The question was which biaxial strain in the (0001) plane gave SiGe2Sn (R-3m) a density of 4.602 g/cm³, within 0.008 g/cm³. It was answered with calculations using PBE in CP2K 2026.2. Calculations could be carried out only at 0, +0.75, +1.5 and +2.25 %.

The first run, at 0 %, gave 4.650 g/cm³. Because stretching a crystal usually lowers its density, a result that was too high indicated which side to search next. The workflow ran +1.5 % and obtained 4.550 g/cm³. Following a straight line through the last two points, the target was expected at about +0.72 %. The next run, at +0.75 %, gave 4.600 g/cm³. This value was accepted as within the tolerance, which ended the search.